At which biaxial strain in the (0001) plane does the density of WMoS4 (P-6m2) reach 6.049 g/cm³, within 0.010 g/cm³? Calculations with rev-vdW-DF2 in CP2K 2026.2 answer this. Calculations can be done at -1, 0, +1 and +2 % and at no other setting.

The search begins at 0 %, with a result of 6.237 g/cm³. It is known that stretching a crystal usually lowers its density. With the current value too high, the search continues at +1 %, which yields 6.138 g/cm³. The last two runs, joined by a straight line, point to about +1.9 %. At +2 %, the nearest setting available, the result is 6.043 g/cm³. The result lies close enough to 6.049 g/cm³, so the search stops after three runs.